We want to know the biaxial strain in the (111) plane for which the mean nearest-neighbour distance of SrTiO3 (cubic perovskite) comes to 2.105 Å within 0.003 Å. Calculations with rigid-ion Morse, carried out in LAMMPS, will tell us. The calculations in this exercise can only be run at the following settings: -4.5, -3, -1.5 and 0 %.

We begin with a run at 0 %, which gives 2.124 Å. Since the value is too high and stretching a crystal usually moves its atoms apart, there is no need to test settings on the other side. The next run, at -1.5 %, produces 2.104 Å. This result is within the tolerance, which completes the search.